# Finding the biaxial strain in the (0001) plane that gives MgZn2CdO4 (P3m1) a chosen volume per atom

The question here is at which biaxial strain in the (0001) plane the volume per atom of MgZn2CdO4 (P3m1) reaches 12.784 Å³, to within 0.010 Å³. We answer it with PET-OMAD-S calculations in UPET 0.3.1. Runs were not possible at arbitrary settings. We could use -1.5, -1, -0.5 and 0 % and no others.

The first run, at 0 %, gives 12.824 Å³. The result so far is too high. Since stretching a crystal usually gives it more volume, the next setting should lie on the side that corrects this, so we ran -0.5 %, which gave 12.758 Å³. The target of 12.784 Å³ falls between the results of the neighbouring settings -0.5 % and 0 %. Because neither result is within the tolerance and there is nothing in between to try, the search ends here. The closest result, 12.758 Å³, comes from -0.5 %. A straight-line estimate between the two gives about -0.30 %.